The minimum direct gap of crystals of space group Pnma: locating a target value

Which of the 15 crystals of space group Pnma has a minimum direct gap of 4.65 eV? A result within 0.30 eV is accepted, and the minimum direct gap is obtained for each candidate separately from PBE0@PBE calculations in GPAW. Before the values were computed, the structures were relaxed with PBEsol.

The search is guided by the mean atomic mass, which is known for each candidate and given in the table below.

\begin{tabular}{lr}
\hline
candidate & mean atomic mass (u) \\
\hline
Sr2Sn & 98.0 \\
SrZnO2 & 46.2 \\
Sr2Ge & 82.6 \\
Sr2Si & 67.8 \\
CsPbBr3 & 116.0 \\
CsSO2F & 43.2 \\
CaH2 & 14.0 \\
CdSnO3 & 55.8 \\
Rb2S & 67.7 \\
CsClO3 & 43.3 \\
CsI3 & 128.4 \\
LiMgN & 15.1 \\
NaMgF3 & 20.9 \\
CsBaI3 & 130.2 \\
BaZrS3 & 64.9 \\
\hline
\end{tabular}

Among crystals of space group Pnma, a higher mean atomic mass has mostly been found to go with a smaller minimum direct gap. The choice of candidates is guided accordingly.

The first candidate is Rb2S, and its minimum direct gap is found to be 3.84 eV. A value below the target calls for a crystal with a lower mean atomic mass. The choice falls on CdSnO3 (55.8 u), which yields 3.17 eV. The outcome for CdSnO3 moves away from the target, so the mean atomic mass is seen to be an imperfect guide. The search is continued with the remaining candidates. As the result is too low, CsSO2F is taken next, its mean atomic mass of 43.2 u being lower. The calculation gives 7.10 eV. Drawing a straight line through the two most recent results places the target near a mean atomic mass of 51.1 u. The candidate closest to this is SrZnO2 (46.2 u), which yields 4.64 eV. This crystal meets the target within the tolerance, and no further candidates are examined after four runs.